**Finding the pressure at which HfSiC2 (R3m) reaches a target lattice parameter a**

To find the pressure that brings the lattice parameter a of HfSiC2 (R3m) to 3.2475 Å (tolerance 0.0030 Å), we ran a series of PBE calculations in CP2K. Within this study, runs can be made at 0, 3, 6 and 9 GPa and at no other setting.

We started at 0 GPa, which gives 3.3076 Å. At this stage the result was too high. It is known that pressure usually shortens the lattice parameters, so 3 GPa was chosen next, giving 3.2858 Å. At 9 GPa, the setting closest to the linear estimate of 8.3 GPa, the result is 3.2466 Å. Since this result is within the tolerance, no further runs were needed. In total, the search took three runs.